The target is a density of 5.47 g/cm³ for SiGe3O8 (Cmmm), within 0.01 g/cm³, and the variable to adjust is the biaxial strain in the (100) plane. Each run was a calculation with PET-OMat-S in UPET 0.3.1. Because the available runs cover just 0, +0.5, +1 and +1.5 %, the question can only be answered to the resolution of these settings.

I started at 0 %, which gives 5.56 g/cm³. It is known that stretching a crystal usually lowers its density. As the result up to this point was too high, this pointed towards +1 %, which gave 5.47 g/cm³. This lies close enough to the target of 5.47 g/cm³, and the search was therefore stopped after two runs.